### Ionisation energy across single layers that contain selenium: search for a target value

This search looks for a crystal with an ionisation energy of 5.24 eV, within 0.06 eV, among 14 single layers that contain selenium. Each candidate in turn gets a PBE calculation in PySCF.

The following table lists the band gap for each candidate, taken from earlier calculations.

| candidate | band gap (eV) |
|---|---|
| MoSe2 | 1.46 |
| Bi2Se2S | 0.92 |
| Hf3SeS5 | 1.24 |
| BiSb3Se6 | 0.59 |
| Bi2Sb2Te3Se3 | 0.35 |
| Bi2Sb2TeSe5 | 0.61 |
| Hf6TeSe10S | 0.56 |
| Sn2SeS | 1.05 |
| Sc2Se2S | 1.34 |
| HfSe2 | 0.70 |
| Hf3TeSe5 | 0.27 |
| BiSbSe3 | 0.63 |
| La2Se2S | 2.24 |
| Bi2Se3 | 0.83 |

Among single layers that contain selenium, a larger band gap mostly goes with a higher ionisation energy, according to earlier results. The search uses this to choose among the candidates.

1. A calculation on Bi2Sb2TeSe5 opens the search and returns 5.81 eV.
2. Too high, so we turn to Hf3TeSe5, whose band gap of 0.27 eV is smaller. It gives 5.23 eV.

This crystal matches the target of 5.24 eV, so no further candidate is needed.